Finding a match for a given minimum direct gap in crystals of space group Pmn2_1

There are 10 crystals of space group Pmn2_1. We need one with a minimum direct gap of 3.15 eV within 0.10 eV. Each candidate is run separately with r2SCAN in GPAW.

Known mean atomic mass for all candidates:

```json
[
  {"candidate": "NbVO5", "mean atomic mass (u)": 32.0},
  {"candidate": "CuAgSb2S4", "mean atomic mass (u)": 67.9},
  {"candidate": "HfSnO4", "mean atomic mass (u)": 60.2},
  {"candidate": "Cu2HgSiTe4", "mean atomic mass (u)": 108.3},
  {"candidate": "Cu3PSe4", "mean atomic mass (u)": 67.2},
  {"candidate": "GaCd2AgS4", "mean atomic mass (u)": 66.3},
  {"candidate": "YTi2CuO6", "mean atomic mass (u)": 34.4},
  {"candidate": "ZrSiO4", "mean atomic mass (u)": 30.6},
  {"candidate": "Si3Ge", "mean atomic mass (u)": 39.2},
  {"candidate": "SnSiO4", "mean atomic mass (u)": 35.1}
]
```

In earlier results for crystals of space group Pmn2_1, mean atomic mass and minimum direct gap mostly move in opposite directions. A higher mean atomic mass points to a smaller minimum direct gap. The next candidate is picked on that basis.

SnSiO4 is calculated first and gives 2.89 eV.

Too low. Next is a crystal with a lower mean atomic mass: ZrSiO4, at 30.6 u. It gives 3.10 eV.

This crystal fits the target 3.15 eV. The search ends here, after two runs.